For Zn3HgS4 (P-4m2), the biaxial strain in the (001) plane giving an in-plane stress of 0.6 GPa (within 0.1 GPa) is determined by CHGNet 0.3.0 calculations in the chgnet package. The available settings are limited to -2.4, -1.2, +1.2 and +2.4 %.

The run at +2.4 % comes first and gives 1.2 GPa. As the value is too high and more stretching needs more tensile stress, the next run uses +1.2 %. The result is 0.6 GPa. This satisfies the target within tolerance, and the search ends.